### Finding a crystal with a chosen effective hole mass among crystals that contain nitrogen

Target: an effective hole mass of 0.358 mₑ, within 0.010 mₑ. Candidates: 8 crystals that contain nitrogen. I calculate them one by one with SCAN, in VASP. All structures had been relaxed with PBEsol first. The minimum direct gap of every candidate is already known from earlier calculations. I list them here.

```json
[
  {"candidate": "B2PN", "structure": "P3m1", "minimum direct gap (eV)": 1.11},
  {"candidate": "YAlN2", "structure": "R-3m", "minimum direct gap (eV)": 2.55},
  {"candidate": "Al2Ga3InN6", "structure": "P3m1", "minimum direct gap (eV)": 1.18},
  {"candidate": "Al2BAsN4", "structure": "Cm", "minimum direct gap (eV)": 1.98},
  {"candidate": "ScInN2", "structure": "R-3m", "minimum direct gap (eV)": 1.94},
  {"candidate": "ScGaN2", "structure": "R-3m", "minimum direct gap (eV)": 1.68},
  {"candidate": "ScAlN2", "structure": "R-3m", "minimum direct gap (eV)": 1.95},
  {"candidate": "Y2Sc3N5", "structure": "R-3m", "minimum direct gap (eV)": 1.06}
]
```

My choice follows earlier results for crystals that contain nitrogen, in which the effective hole mass is mostly larger where the minimum direct gap is larger.

YAlN2 comes first. It gives 0.471 mₑ. Too high. Moving to a smaller minimum direct gap, the next choice is Al2BAsN4 (1.98 eV), which yields 1.021 mₑ. Against expectation, Al2BAsN4 ends up further from the target. Other things besides the minimum direct gap matter. I carry on. As the value exceeds the target, a crystal with a smaller minimum direct gap is chosen next. This is Y2Sc3N5, at 1.06 eV, and the result is 0.362 mₑ. This crystal meets the target. Done after three runs.